For ZnCdO2 (P3m1), an electron affinity of 4.998 eV is wanted, with a tolerance of 0.020 eV. The thickness of a film with (11-20) faces is changed from run to run, and the electron affinity is calculated each time with PBEsol in GPAW. For this question, the settings at which runs can be carried out are 5.1, 6.8, 8.4 and 10.1 Å, and no others.

A value of 5.151 eV is found in the first run, which is made at 10.1 Å. The search was started at an extreme setting, and the result came out too high. Only one direction is left open. With 8.4 Å, the next run yields 5.055 eV. Moving in the same direction as before, the next run is made at 5.1 Å. This is done because the last step went the right way but not far enough. It gives 4.740 eV. At 5.1 Å and 8.4 Å, one result is above the target and the other below it. A run at 6.8 Å, between the two, gives 4.990 eV. The result is close enough to the target, 4.998 eV, and no further runs are needed. In total, four runs were made.